# Finding the pressure that sets the change in volume per atom of RhRu (C2)

The target is a change in volume per atom of -4.3 % for RhRu (C2), with a tolerance of 0.2 %. The pressure is varied, and each setting is calculated with AM05 in VASP. Only the values 4, 8, 12 and 16 GPa can be sampled in the calculations.

The search begins at 12 GPa, which gives -3.3 %. This is too high. One run does not show which way to go, so a second run is made at 4 GPa. It gives -1.2 %. From a straight line through the last two points, the target lies at about 15.8 GPa. The run at 16 GPa gives -4.3 %. This result lies close enough to the target of -4.3 %. The search stops after three runs.